Setting the lattice parameter b of AlB7P8 (Pmm2) by adjusting the pressure

Problem: find the pressure for which the lattice parameter b of AlB7P8 (Pmm2) is 13.78 Å, within 0.06 Å. Method: calculations with rev-vdW-DF2, carried out in Quantum ESPRESSO. We are restricted to runs at 0, 1, 2 and 4 GPa.

Starting at 0 GPa, we obtain 14.19 Å. It is known that pressure usually shortens the lattice parameters. Since the value so far is too high, this points the search toward 1 GPa, and that setting gives 13.75 Å. Since this value lies within the tolerance, no further run is needed.